Which of these 9 cobalt-doped crystals that contain sulfur reaches a change in volume per atom of -1.71 % within 0.06 %? Running them in turn with PBEsol in the unnamed plane-wave code.

Earlier calculations give the distance to the site's neighbours of each candidate. They are listed below.

| candidate | crystal structure | defect | mean distance to neighbours (Å) |
|---|---|---|---|
| Ni3S4 | Fd-3m | Co-doped, cell of 28 atoms | 2.218 |
| AlGaAg2S4 | I-4 | Co-doped, cell of 40 atoms | 2.209 |
| ZnS | P6_3mc | Co-doped, cell of 32 atoms | 2.258 |
| Cu2ZnSnS4 | I-4 | Co-doped, cell of 32 atoms | 2.224 |
| CuInS2 | P-4m2 | Co-doped, cell of 32 atoms | 2.216 |
| Cr2CuS4 | spinel | Co-doped, cell of 28 atoms | 2.263 |
| CdAg2SnSeS3 | Cm | Co-doped, cell of 32 atoms | 2.247 |
| Cr2FeS4 | spinel | Co-doped, cell of 28 atoms | 2.279 |
| FeS2 | Pnnm | Co-doped, cell of 24 atoms | 2.227 |

For cobalt-doped crystals that contain sulfur, a larger distance to the site's neighbours mostly goes with a smaller change in volume per atom. That is from earlier results. We use it to pick the next candidate.

Co-doped Ni3S4 first. Result: -0.50 %. The value is too high. With a larger distance to the site's neighbours of 2.258 Å, Co-doped ZnS is next and gives -0.68 %. Too high. Next comes Co-doped Cr2FeS4, whose distance to the site's neighbours is larger at 2.279 Å. Its result is -1.69 %. This is the one. We stop here.